Sc2In (P6_3/mmc): setting the density of states near the Fermi level by means of the biaxial strain in the (10-10) plane

A search was made for the biaxial strain in the (10-10) plane at which the density of states near the Fermi level of Sc2In (P6_3/mmc) equals 1.263 states/eV per atom to within 0.008 states/eV per atom, using SCAN as implemented in VASP 6.6.1. All calculations start from geometries that had been relaxed with r2SCAN. Only the settings -3.6, -2.4, -1.2 and 0 % can be examined, as the runs are restricted to these values.

Starting at 0 %, the calculation gives 1.358 states/eV per atom.
With the first run placed at one end of the range of settings and its result too high, the remaining candidates all lay on one side, and the following run, at -2.4 %, gave 1.261 states/eV per atom.
This lies within the tolerance, and the search ended there.
The runs suggest, on interpolation, that exactly 1.263 states/eV per atom is reached at about -2.35 %.